The aim is to find the biaxial strain in the (001) plane at which the density of SiO2 (C2) reaches 2.00 g/cm³ within 0.01 g/cm³. Each run uses PET-MAD-S 1.6 in UPET. Only the settings -3, -2, -1 and 0 % are available for calculation.

Run 1 is at 0 % and gives 1.95 g/cm³. The search has so far given a value that is too low. We used the fact that stretching a crystal usually lowers its density to choose the next setting. That setting is -1 %. The result is 1.97 g/cm³. The change was in the right direction but too small. A run further on, at -2 %, gives 2.00 g/cm³. This result matches the target of 2.00 g/cm³ within the tolerance. The search ends here, after three runs.